Goal: find the pressure at which the mean nearest-neighbour distance of SrTiO3 (cubic perovskite) is 2.113 Å, give or take 0.001 Å. The calculations are done with MACE-MPA-0+D3(BJ) in MACE. Only a fixed set of settings is available for runs, namely 0, 2, 4 and 6 GPa.

The first run, at 6 GPa, gives 2.099 Å. We know that pressure usually brings the atoms closer together. With the current value too low, that points toward 4 GPa, which comes out at 2.106 Å.

The last two runs, joined by a straight line, point to about 2.0 GPa. So we take 2 GPa, the closest available setting, which gives 2.113 Å. With that, the result is inside the tolerance and no further runs are needed.